Using SevenNet-l3i5+D3(BJ) in SevenNet, we calculate the surface energy of 13 films that contain magnesium one by one until a value of 1.411 J/m², within 0.040 J/m², is found. For each candidate, the mean nearest-neighbour distance from earlier calculations is given below.

| candidate | crystal structure | film | mean nearest-neighbour distance (Å) |
|---|---|---|---|
| Mg2ZnHgSe4(010) | Cm | 8.4 Å | 2.49 |
| MgTiO3(001) | C2/m | 6.4 Å | 1.91 |
| MgZnSe2(11-20) | R3m | 10.2 Å | 2.46 |
| MgZnO2(11-20) | P3m1 | 9.8 Å | 1.94 |
| MgTi2O5(001) | Cmcm | 9.9 Å | 1.85 |
| Mg3Se2S(100) | I-4m2 | 8.3 Å | 2.47 |
| MgGeO3(100) | C2/m | 5.3 Å | 1.87 |
| MgCdSeS(11-20) | R3m | 4.2 Å | 2.45 |
| MgHfTiO5(100) | C2/m | 10.0 Å | 1.92 |
| Mg4TeSe3(010) | Cm | 10.7 Å | 2.55 |
| Mg4ZnO5(100) | C2/m | 12.9 Å | 2.01 |
| MgZn2O3(010) | Imm2 | 14.7 Å | 1.95 |
| MgZn3O4(010) | Cm | 4.9 Å | 1.92 |

For films that contain magnesium, earlier results indicate that the surface energy is mostly lower where the mean nearest-neighbour distance is larger. This trend guides the search.

The calculation begins with MgZn2O3(010) and yields 1.212 J/m².

To raise the result, we select MgGeO3(100), with a smaller mean nearest-neighbour distance of 1.87 Å. Its value is 0.957 J/m².

With MgGeO3(100), the result departs further from the target, contrary to expectation. Factors other than the mean nearest-neighbour distance therefore matter, and we continue. Being below the target, the result calls for a smaller mean nearest-neighbour distance. The next candidate, MgTi2O5(001) at 1.85 Å, gives 1.397 J/m².

With a result matching 1.411 J/m², this crystal is the one sought, identified after three runs.